The question was which of 8 crystals of three elements has a formation energy of -2.348 eV/atom, within 0.050 eV/atom. I calculated the formation energy one candidate at a time with PBE in VASP. Here are the known values of the mean atomic mass for all the candidates.

```
candidate          mean atomic mass (u)
GaIn2Sb3 (C222_1)                   111
Cs2WCl6 (Fm-3m)                      74
CuHg2Ir (P4/mmm)                    164
Mg4CdO5 (Immm)                       29
Ti3C2F (P-4m2)                       31
IrRuSi4 (P4/mmm)                     68
Cr4Ir7Si6 (Im-3m)                   101
La2Ni3Ge5 (Ibam)                     82
```

The guide here was a trend from earlier results for crystals of three elements, in which a higher mean atomic mass mostly comes with a higher formation energy. I started with Ti3C2F, which gave -0.891 eV/atom. The value was above the target. Going to a lower mean atomic mass meant Mg4CdO5, at 29 u, which gave -2.325 eV/atom. Since this is within the tolerance, this crystal is the answer, found after two runs.